## Finding the strain along [001] under uniaxial stress that gives YZn (CsCl type) a chosen uniaxial stress

At what strain along [001] under uniaxial stress does the uniaxial stress of YZn (CsCl type) reach 0.705 GPa, to within 0.200 GPa? We answer this with calculations using LDA in GPAW. Only the settings -3, -1.5, +1.5 and +3 % are open to calculation, and no values in between can be tried.

The first run, at -3 %, gives -1.752 GPa.

So far the value is too low. Physics gives a clear hint here: more stretching needs more tensile stress. Following that hint, we move to -1.5 % and obtain -0.865 GPa.

By a straight-line estimate from the two latest runs, we need about +1.2 %. The closest setting is +1.5 %, which gives 0.840 GPa.

This is within the tolerance, and the search ends here after three runs.